## Finding the biaxial strain in the (111) plane that gives Si (diamond) the wanted minimum optical phonon frequency

Question: at which biaxial strain in the (111) plane does Si (diamond) reach a minimum optical phonon frequency of 522.1 cm⁻¹, to within 1.0 cm⁻¹? The answer comes from LDA calculations run in GPAW 26.7.0. Keep in mind that results exist only at -2, -1, +1 and +2 %.

The search begins at -1 %, with a result of 518.7 cm⁻¹.

The target is higher than that, but one point isn't enough to know which way to go. A run at +2 % gives 493.7 cm⁻¹.

That moved away from the target, so we switch to the other side and try -2 %, which gives 524.4 cm⁻¹.

The results for -2 % and -1 % bracket the target of 522.1 cm⁻¹, and there is no setting between them. Neither is within the tolerance, so the search stops without a match. The nearest result is 524.4 cm⁻¹, from -2 %. Connecting the two results by a straight line, the target is met at about -1.6 %.